Using VASP with r2SCAN, we calculate the volume per atom of 10 crystals that contain lead one at a time, until one reaches 20.9 Å³ within 1.0 Å³. Below, every candidate appears with its known mean atomic mass.

| candidate | structure | mean atomic mass (u) |
|---|---|---|
| Sc2PbB2S7 | R32 | 45.26 |
| PbClF | P6_3/mmc | 87.22 |
| K2PbBi3 | R-3m | 152.06 |
| ZnCu2PbS4 | I-4 | 65.99 |
| HfTi2Pb3Se9 | Cmmm | 107.10 |
| Pb4Te2SeS | P3m1 | 149.38 |
| PbSbAsO6 | P312 | 55.54 |
| Cs2Pb3Bi | R-3m | 182.73 |
| ZrFePbBiO6 | Imm2 | 65.92 |
| BaPb2P2 | P-3m1 | 122.74 |

Guiding the search is a trend seen earlier in crystals that contain lead, whose members with a higher mean atomic mass mostly show a larger volume per atom. A first run on K2PbBi3 yields 36.0 Å³. With the result too high, we turn to PbClF, which has a lower mean atomic mass (87.22 u). Result: 21.1 Å³. PbClF meets the target with 21.1 Å³, after two runs.